Which of 13 crystals of space group R-3m has a volume per atom of 27.437 Å³, to within 0.700 Å³? We calculate the volume per atom with r2SCAN in VASP, one candidate at a time.

The mean atomic mass is already known for every candidate and is listed below.

| candidate | mean atomic mass (u) |
|---|---|
| YHg | 144.7 |
| TaVO4 | 49.3 |
| Ge4SnSe3S2 | 71.0 |
| Li3In2 | 50.1 |
| SiB4 | 14.3 |
| MgHgO2 | 64.2 |
| NiMoGe4 | 74.2 |
| K4CdP2 | 47.2 |
| TaB2 | 67.5 |
| CoPdO2 | 49.3 |
| NbV2B6 | 28.8 |
| InP | 72.9 |
| Zr7C3N4 | 52.2 |

The choice is guided by what earlier results show for crystals of space group R-3m, namely that a higher mean atomic mass mostly comes with a larger volume per atom.

The search begins with CoPdO2, which gives 10.267 Å³.

The value is below the target, so we turn to a crystal with a higher mean atomic mass. For YHg, at 144.7 u, the result is 27.854 Å³.

This is the crystal we were looking for, and the search ends here.